**Finding the thickness of a film with (100) faces that gives Ga3Fe (P4_2/mnm) a wanted mean nearest-neighbour distance**

We want the mean nearest-neighbour distance of Ga3Fe (P4_2/mnm) to come to 2.4033 Å, within 0.0020 Å, by changing the thickness of a film with (100) faces. Calculations with PET-OMat-S+D3(BJ) in UPET show when it does. The choice is limited to 6.2, 9.3, 12.4 and 15.4 Å, the only settings at which runs can be made.

Start with 6.2 Å: the result is 2.4303 Å. The first result, taken at an end of the range, was too high. That leaves settings on one side only, so we go on with 12.4 Å, which yields 2.3864 Å. Now the target is enclosed by the runs at 6.2 Å and 12.4 Å. Between them we pick 9.3 Å, which gives 2.4027 Å. The result is within the tolerance, so no more runs are needed. The search took three runs.

For reference, the table gives every run in the order in which it was done.

```
thickness (Å),mean nearest-neighbour distance (Å)
6.2,2.4303
12.4,2.3864
9.3,2.4027
```